At which biaxial strain in the (010) plane does the strain normal to the plane of TiWO4 (Cmmm) reach -0.871 %, within 0.080 %? PBE calculations in the unnamed plane-wave code are used to find out. No settings other than -2, -1, +1 and +2 % can be run.

A first calculation at -2 % returns 0.814 %. The current value is too high. It is known that a crystal that is stretched in a plane usually gets thinner across it. Accordingly, -1 % comes next and yields 0.412 %. The last two runs, joined by a straight line, point to about +2.2 %. At +2 %, the nearest setting available, the result is -0.867 %. This meets the target within the tolerance, which ends the search.